## Finding the pressure that gives HfO2 (P2_1/c) a chosen minimum direct gap

At which pressure does the minimum direct gap of HfO2 (P2_1/c) reach 4.28 eV, within 0.03 eV? Calculations with PBEsol in VASP 6.6.1 answer this. The choice is limited to 0, 3, 6 and 12 GPa, since these are the only settings at which runs can be made.

The result of the first run, at 12 GPa, is 4.57 eV. The first run used a setting at one end of the available range, and its result was too high. Only settings on one side of it remain, so the next run uses 6 GPa, which gives 4.26 eV.

This meets the target of 4.28 eV within the tolerance, and no further runs are needed. Between the runs, the value would equal 4.28 eV at roughly 6.39 GPa.